The task: find, among 14 crystals that contain germanium, one with a volume per atom of 9.9 Å³, to within 0.9 Å³. Each candidate is calculated separately with r2SCAN in the unnamed plane-wave code.

Known in advance: the mean atomic mass of each candidate. Here it is:

| candidate | mean atomic mass (u) |
|---|---|
| Si3Ge5Pb2 (I-4m2) | 86.18 |
| Cs2GePbI6 (Fm-3m) | 130.71 |
| Ge3Pb2C (P3m1) | 107.38 |
| ZnGeN2 (R3m) | 41.51 |
| TiWSi2Ge2 (F222) | 72.19 |
| VRuGe2 (Heusler) | 74.32 |
| NbNiGe2 (P4/nmm) | 74.21 |
| MgGeAsP (I2_12_12_1) | 50.71 |
| GeB4 (R-3m) | 23.17 |
| Mo5Ge3 (P6_3/mcm) | 87.20 |
| Ge5Sn3 (P-43m) | 89.91 |
| Ga4GeSb2Se (I-42m) | 84.25 |
| In4GeSb2S (I-42m) | 100.94 |
| Mg3ZnGe2O8 (R-3m) | 29.40 |

Earlier results for crystals that contain germanium give a useful rule. A higher mean atomic mass mostly comes with a larger volume per atom. So the mean atomic mass guides the choice.

1. For Mo5Ge3, the first candidate, the volume per atom is 15.2 Å³.
2. This is too high. So the next crystal should have a lower mean atomic mass. We take TiWSi2Ge2, with mean atomic mass 72.19 u. It gives 14.6 Å³.
3. Above the target. Next candidate: ZnGeN2, with a lower mean atomic mass of 41.51 u. Result: 11.5 Å³.
4. A straight line through the last two results puts the target at a mean atomic mass of about 25.68 u. Of the remaining candidates, GeB4 comes nearest (23.17 u). It gives 9.7 Å³.

The result is within the tolerance of the target. We have found the crystal.